The search covers 12 crystals of space group R-3m that contain nitrogen. Target: a density of 2.8 g/cm³, tolerance 0.3 g/cm³. Each candidate is calculated separately with PET-MAD-S 1.6 in UPET.

The candidates and their known mean atomic mass values are as follows.

| candidate | mean atomic mass (u) |
|---|---|
| Li2Pt3SN8 | 53.09 |
| CdCN2 | 38.11 |
| HfZnN2 | 67.97 |
| HgCN2 | 60.15 |
| HfNb4C2N3 | 61.62 |
| Hf3TiN4 | 79.92 |
| Sr2HN | 47.56 |
| ScVN2 | 30.98 |
| B13N2 | 11.24 |
| Nb3Ru2N5 | 55.09 |
| MgZrN2 | 35.89 |
| ZnCN2 | 26.35 |

Guide for crystals of space group R-3m that contain nitrogen: a higher mean atomic mass mostly means a higher density, according to earlier results.

Nb3Ru2N5 is calculated first. Its density is 8.9 g/cm³. To bring the value down, a crystal with a lower mean atomic mass is taken: B13N2, at 11.24 u. Its result is 2.6 g/cm³. The target of 2.8 g/cm³ is met by this crystal, and the search stops here.